Target: a formation energy of -0.88 eV/atom, within 0.07 eV/atom, among 14 crystals of space group P2/m. Each candidate is calculated separately with PBEsol in VASP. Table: volume per atom of the candidates, from earlier calculations.

```json
[
  {"candidate": "Co2PdPbO4", "volume per atom (Å³)": 11.3},
  {"candidate": "Ni5Si3Ge2", "volume per atom (Å³)": 12.0},
  {"candidate": "Ti3Al6Ni2W", "volume per atom (Å³)": 14.4},
  {"candidate": "ZrTa2Mo3C6", "volume per atom (Å³)": 10.8},
  {"candidate": "Mn3WSb4", "volume per atom (Å³)": 19.0},
  {"candidate": "PtSnSe4", "volume per atom (Å³)": 23.7},
  {"candidate": "Fe3WSb4", "volume per atom (Å³)": 17.8},
  {"candidate": "ZrTi2WN4", "volume per atom (Å³)": 10.1},
  {"candidate": "YScGaInN4", "volume per atom (Å³)": 12.1},
  {"candidate": "Y5InN6", "volume per atom (Å³)": 14.0},
  {"candidate": "Co4PdPt2Ir", "volume per atom (Å³)": 12.8},
  {"candidate": "TaNb3O8", "volume per atom (Å³)": 11.7},
  {"candidate": "Ni2AgAu", "volume per atom (Å³)": 13.7},
  {"candidate": "VMoTe4", "volume per atom (Å³)": 24.9}
]
```

In earlier results for crystals of space group P2/m, volume per atom and formation energy mostly rise together, with a larger volume per atom corresponding to a higher formation energy. Candidates are chosen accordingly.

First, Ni2AgAu is calculated, giving 0.20 eV/atom.

This is too high, so a crystal with a smaller volume per atom is next: ZrTi2WN4, with a volume per atom of 10.1 Å³. It gives -1.48 eV/atom.

By a linear estimate, the target corresponds to a volume per atom of roughly 11.4 Å³. Of those left, Co2PdPbO4, at 11.3 Å³, is the closest and yields -0.96 eV/atom.

A straight line through the previous two results gives a volume per atom of about 11.5 Å³ for the target. Next is TaNb3O8 (11.7 Å³), the nearest remaining, with -2.66 eV/atom.

The rule fails for TaNb3O8, whose result is further from the target. The volume per atom is not all that counts. Since the result falls short of the target, the search turns to YScGaInN4, whose volume per atom is larger, at 12.1 Å³. Its result is -0.90 eV/atom.

This is within the tolerance of the target, so this crystal is the one sought.